**Adjusting strain along [001] under uniaxial stress to obtain a given transverse strain for CoPt2Rh (C2/m)**

The question taken up next concerns CoPt2Rh (C2/m): which strain along [001] under uniaxial stress gives it a transverse strain of 0.254 %, to within 0.060 %? It is settled by calculations with PBEsol in the unnamed code. Calculations are available at -2, -1, +1 and +2 % and at no other settings.

At -2 %, the starting point, the result is 0.605 %.

The value so far is too high. Since a crystal that is stretched in one direction usually shrinks across it, the next setting is -1 %, which gives 0.295 %. With this result inside the tolerance, the search stops here, having taken two runs.